Searching films with (10-10) faces for a target maximum atomic spin moment

Among 12 films with (10-10) faces, we look for a maximum atomic spin moment of 0.5 μB, with a tolerance of 0.1 μB. The maximum atomic spin moment is calculated with PBE in GPAW 26.7.0, one crystal after another.

Earlier calculations give the density of states near the Fermi level for every candidate, as listed here.

| candidate | crystal structure | film | DOS within 0.2 eV of the Fermi level (states/eV per atom) |
|---|---|---|---|
| FeGe(10-10) | P6/mmm | 5.7 Å | 0.63 |
| Ti2Nb4C3(10-10) | – | 8 Å, Ti at the surface | 0.88 |
| MnNiTe2(10-10) | P-3m1 | 10.5 Å | 0.57 |
| Nb3Mn3As4P2(10-10) | – | 9 Å, P at the surface | 0.73 |
| MnZn3O4(10-10) | – | 11 Å, Mn at the surface | 0.07 |
| Ti3TlAg2Ge3(10-10) | – | 12 Å, Tl at the surface | 0.89 |
| Ti2CrN3(10-10) | P-3m1 | 10.4 Å | 0.44 |
| CoCu(10-10) | P-3m1 | 6.5 Å | 0.82 |
| CoRu3(10-10) | – | 9 Å, Co at the surface | 1.29 |
| CoAg(10-10) | R-3m | 4.7 Å | 1.38 |
| FeBC(10-10) | P6_3mc | 7.1 Å | 0.55 |
| TiAgGe(10-10) | P-62m | 17.5 Å | 0.86 |

In earlier results for films with (10-10) faces, a higher density of states near the Fermi level usually came with a smaller maximum atomic spin moment. The search makes use of this.

The first candidate is Ti2Nb4C3(10-10), and its maximum atomic spin moment comes out as 0.3 μB. The result is below the target. Next is CoCu(10-10), with a lower density of states near the Fermi level of 0.82 states/eV per atom, which gives 1.8 μB. The result is above the target. Next is TiAgGe(10-10), with a higher density of states near the Fermi level of 0.86 states/eV per atom, which gives 0.5 μB. This is the crystal we were after, which ends the search after three runs.